**Search among crystals that contain palladium for a target mean nearest-neighbour distance**

To identify which of 14 crystals that contain palladium reaches a mean nearest-neighbour distance of 2.964 Å, within 0.020 Å, the candidates are calculated in turn with PBEsol in VASP 6.6.1. For every candidate, the mean atomic mass is already available, as listed below.

| candidate | mean atomic mass (u) |
|---|---|
| TaNb2PdSi4 (Pm) | 73.19 |
| Li2PdH4 (I4/mmm) | 17.76 |
| NiPdSn2 (Pmc2_1) | 100.63 |
| FeCoPd (I4mm) | 73.73 |
| LaPdSb2 (P4/nmm) | 122.21 |
| FeCo2Pd3 (Cm) | 82.16 |
| InCuPd2 (P-6m2) | 97.80 |
| SrCaInPd2 (Cc) | 91.07 |
| Pd2Si (Pnma) | 80.31 |
| CoNi4PdSi12 (Cmmm) | 40.95 |
| Co2NiPdSi3Ge (Pm) | 54.98 |
| Pd3Ru (Imm2) | 105.08 |
| Fe2CoPd (Cmcm) | 69.26 |
| NiAuPd2Si4 (Pm) | 72.61 |

Earlier results for crystals that contain palladium indicate that a higher mean atomic mass mostly comes with a larger mean nearest-neighbour distance, and the candidates are chosen with this in mind.

1. As the first candidate, SrCaInPd2 is calculated, and its mean nearest-neighbour distance comes out as 2.870 Å.
2. The result falls short of the target, and a candidate with a higher mean atomic mass is therefore chosen, namely InCuPd2 (97.80 u). It yields 2.571 Å.
3. The value obtained for InCuPd2 does not follow the expected tendency and moves away from the target. The mean atomic mass alone is thus not decisive, and the search proceeds. As the value is too low, LaPdSb2 is calculated next, its mean atomic mass being higher at 122.21 u. The result is 2.960 Å.

This crystal matches the target of 2.964 Å, and the search is stopped.